We look for the biaxial strain in the (001) plane at which CaSn3 (Cu3Au type) has a mean nearest-neighbour distance of 3.329 Å (to within 0.001 Å), using r2SCAN in VASP 6.6.1. Runs can be performed at -0.75, 0, +0.75 and +1.5 %, but not at any intermediate setting.

Starting at 0 %, we obtain 3.353 Å. So far the value is too high. We know that stretching a crystal usually moves its atoms apart, so the search continues with −0.75 % and obtains 3.328 Å. This matches the target of 3.329 Å within the tolerance, so the search ends.